### A screen of crystals of three elements by density

The question is which of 11 crystals of three elements has a density of 13.65 g/cm³, within 0.30 g/cm³. To answer it, the density is calculated with PBEsol in VASP, one candidate after the other. The candidates and their known values of the mean atomic mass are given below.

\begin{tabular}{lrr}
\hline
candidate & structure & mean atomic mass (u) \\
\hline
MgZn2S3 & C222\_1 & 41.9 \\
HfTi3N4 & C2/m & 47.3 \\
TiNiO3 & R-3 & 30.9 \\
NbPS4 & I-4 & 42.0 \\
Er2H2C & I-4m2 & 69.7 \\
Ni3PtGe4 & R3 & 82.7 \\
CdCu3S4 & P3m1 & 53.9 \\
Ca2GaPb & Amm2 & 89.3 \\
Hf2CN & P-3m1 & 95.7 \\
Mn2Fe3Ni & P4/mmm & 56.0 \\
Si6SnC5 & P31m & 28.9 \\
\hline
\end{tabular}

Earlier results for crystals of three elements show that those with a higher mean atomic mass mostly have a higher density. This guides the choice of candidates.

First in line is HfTi3N4, with a calculated value of 7.95 g/cm³. The value falls short of the target, so the next choice is Ca2GaPb, whose mean atomic mass is higher at 89.3 u. Its result is 5.24 g/cm³. The rule of thumb did not hold for Ca2GaPb, whose result lies further from the target. The mean atomic mass alone does not decide the outcome, and the search continues. To bring the value up, the search moves to a higher mean atomic mass. With 95.7 u, Hf2CN is chosen, and it gives 13.46 g/cm³. The result is close enough to 13.65 g/cm³, so this crystal is the one the search was looking for.